## Sheets that contain indium with a specified ionisation energy

Problem: which of 13 sheets that contain indium has an ionisation energy of 4.89 eV within 0.06 eV? The ionisation energy is calculated one candidate at a time with PBE+D3(BJ) in VASP 6.6.1.

Earlier calculations give the following values of mean nearest-neighbour distance for the candidates.

```
candidate                          form  mean nearest-neighbour distance (Å)
GaIn5Te3Se3                single layer                               2.6536
InSe         parallel, Se over a hollow                               2.6621
In3Se2S                        2 layers                               2.5989
InSb2Se4Br                     2 layers                               2.6908
GaInTeSe                   single layer                               2.6389
InAgI4                     single layer                               2.9372
AlInTe3                    single layer                               2.7479
InAgCl4                    single layer                               2.5624
In2Cd2O5                   single layer                               2.2500
Ga5InTe6                       2 layers                               2.5918
GaIn3Se4                       2 layers                               2.5879
GaInS2                         4 layers                               2.4424
GaInSeS                    single layer                               2.5123
```

The choice is guided by earlier results for sheets that contain indium, in which a larger mean nearest-neighbour distance was mostly accompanied by a lower ionisation energy. The first run, on GaIn5Te3Se3, yields 5.60 eV. Since the value lies above the target, AlInTe3 is chosen for its larger mean nearest-neighbour distance of 2.7479 Å. It yields 4.93 eV. With this result the crystal matches the target of 4.89 eV within the tolerance, and the search stops.